This section describes a search: at which biaxial strain in the (001) plane does the band gap of ZnS (zinc blende) come to 2.067 eV, within 0.002 eV? The calculations were done with LDA, using CP2K 2026.2. The choice is limited to -1.2, 0, +1.2 and +2.4 %. Runs at other settings are not possible.

The search begins at +1.2 %, with a result of 1.954 eV. The value is below the target. With only one point we cannot tell the direction, so we try +2.4 % next and get 1.855 eV. The last two points, joined by a straight line, suggest about -0.2 %. We take the nearest available setting, 0 %, which gives 2.062 eV.

The last step went the right way but not far enough, so we go on to -1.2 %. It gives 2.068 eV. This meets the target of 2.067 eV within the tolerance, so no further runs are needed. An interpolation between the runs suggests that exactly 2.067 eV lies at about -1.00 %.